**Effect of pressure on the density of CoNiRu2Si8 (P2/m), with a target value in view**

Using PET-OMat-S in UPET 0.3.1, I look for the pressure at which CoNiRu2Si8 (P2/m) reaches a density of 5.31 g/cm³, within 0.01 g/cm³. The settings I can compute are limited to 0, 1.5, 3 and 6 GPa.

I start at 6 GPa and obtain 5.51 g/cm³.

The value so far is too high. Since pressure raises the density, I moved to 3 GPa, which gives 5.41 g/cm³.

Drawing a straight line through the last two results puts the target near 0.0 GPa. At 0 GPa, the nearest setting, I obtain 5.31 g/cm³.

This meets the target within the tolerance, which ends the search after three runs.